A screen of films with (100) faces for a target ionisation energy

The search covers 10 films with (100) faces. Its aim is an ionisation energy of 6.84 eV, within 0.09 eV. Each step is one calculation with SCAN in VASP 6.6.1. Before these calculations, all structures were relaxed with PBE. Earlier calculations provide the band gap for all candidates. The table gives them.

| candidate | crystal structure | film | band gap (eV) |
|---|---|---|---|
| AlB2N3(100) | I-4m2 | 8.2 Å | 1.87 |
| GaIn4As5(100) | Imm2 | 6.5 Å | 0.70 |
| Ga2O3(100) | – | 12 Å, Ga at the surface | 2.51 |
| SiO2(100) | rutile | 16.9 Å | 5.27 |
| AlGa2Sb2As(100) | Imm2 | 4.3 Å | 0.92 |
| CsLiBr2(100) | P4/nmm | 15.7 Å | 4.91 |
| In3SbAsP(100) | – | 9 Å, As at the surface | 0.70 |
| YTaO4(100) | I-4m2 | 8.0 Å | 3.96 |
| Si5Ge(100) | Imm2 | 3.9 Å, H-capped | 2.36 |
| AlGa3O6(100) | – | 12 Å, Al at the surface | 2.89 |

For films with (100) faces, the band gap and the ionisation energy tend to rise together. A larger band gap usually means a higher ionisation energy. The search uses this pattern.

First, Si5Ge(100) is calculated. It gives 5.31 eV. This is below the target. The next candidate should have a larger band gap. The choice is YTaO4(100) (3.96 eV), which gives 6.88 eV. This is the crystal sought. The search stops after two runs.